Finding the strain along [100] under uniaxial stress that gives YInN2 (C2/m) a chosen volume per atom

At which strain along [100] under uniaxial stress does the volume per atom of YInN2 (C2/m) come to 14.048 Å³, within 0.010 Å³? We determine this with MACE-MPA-0 in MACE 0.3.16. Only the settings -2, -1, 0, +1 and +2 % are open to calculation.

Our first run uses 0 % and returns 13.976 Å³. So far the result is too low, and stretching a crystal usually gives it more volume. The search therefore continues with +2 % and obtains 14.127 Å³.

From a linear estimate through the last two runs, the target lies at about +1.0 %. The closest setting we can use is +1 %, which gives 14.051 Å³. This lies within the tolerance of the target, so the search ends.